Task: find the shear strain between [001] and [110] at which the mean nearest-neighbour distance of TaCo2Ru (P4/mmm) reaches 2.642 Å, within 0.002 Å. Each trial is an LAK calculation in VASP 6.6.1. Runs can only be set up at the following settings: 0, +1.5, +3 and +4.5 %.

At 0 %, the first run gives 2.653 Å. Since the starting setting was an extreme one and its result came out too high, the search can only move in one direction. Trying +3 % gives 2.629 Å. From a linear estimate based on the last two runs, the target lies near +1.4 %. The closest setting we can use is +1.5 %, giving 2.643 Å. With this, the result is within the tolerance and we stop after three runs.